The goal is a band gap of 1.557 eV for Al5AgS8 (F-43m), give or take 0.010 eV. The question is what pressure gets there. We use PBE+D3(BJ) calculations in VASP to find out. Runs were possible at a fixed set of settings only. These were 0, 3, 6, 9 and 12 GPa.

We start at 0 GPa. The result is 1.421 eV. The first run sat at one end of the range of settings, and its value was too low. That leaves only settings on one side. The next run uses 3 GPa. It gives 1.504 eV.

A linear estimate puts the target at roughly 4.9 GPa. We try 6 GPa, the nearest setting, and get 1.562 eV. The target is reached at 6 GPa, where the result is 1.562 eV.